My target is a volume per atom of 11.557 Å³ for TiCrP (P-62m), with a tolerance of 0.040 Å³. I vary the pressure and calculate each setting with PBEsol in VASP 6.6.1. My runs are restricted to 0, 5, 10, 15 and 20 GPa.

My first calculation was at 5 GPa. The result is 12.130 Å³. The value so far was too high. Since pressure lowers the volume per atom, I moved to 15 GPa, on the side this points to, and obtained 11.674 Å³. The last step went the right way but not far enough, so I moved on to 20 GPa, which gives 11.476 Å³. No setting meets the tolerance. The target of 11.557 Å³ lies between the results for 15 GPa and 20 GPa, which are neighbours among the available settings, but neither result is close enough. The closer of the two is 20 GPa, at 11.476 Å³. A straight line between the two results reaches the target at about 18.0 GPa.